Search over strain along [001] under uniaxial stress for ZrH2 (I4/mmm), target density 5.69 g/cm³ within 0.01 g/cm³, using r2SCAN in the unnamed code. Choice of setting is restricted to -3.6, -2.4, -1.2 and 0 %.

At 0 % the result is 5.64 g/cm³. The value is too low. Since stretching a crystal usually lowers its density, the next setting is -1.2 %, which gives 5.66 g/cm³. Not yet there, so further on to -2.4 %: 5.69 g/cm³. This lies within tolerance. No further runs are needed.